Target: a band gap of 5.418 eV, within 0.070 eV, among 10 crystals of space group C2/m. Candidates are computed one by one using GLLB-SC in GPAW 26.7.0. Relaxation of the structures was done earlier with r2SCAN+D3(BJ).

Candidates and their mean atomic mass, known beforehand:

| candidate | mean atomic mass (u) |
|---|---|
| Sn2SeS3 | 69 |
| SnH4N2F2 | 21 |
| GaS | 51 |
| AlTe | 77 |
| Bi2S3 | 103 |
| SnSeS | 77 |
| Hf2PtS6 | 83 |
| BiI | 168 |
| GaSe | 74 |
| ZnPS3 | 39 |

Earlier results for crystals of space group C2/m show that those with a higher mean atomic mass mostly have a smaller band gap, which guides the choice.

We start with GaSe, which gives 2.265 eV. Too low. Next is SnH4N2F2, with the lower mean atomic mass of 21 u, giving 5.370 eV. This lies close enough to the target of 5.418 eV, which makes this crystal the answer.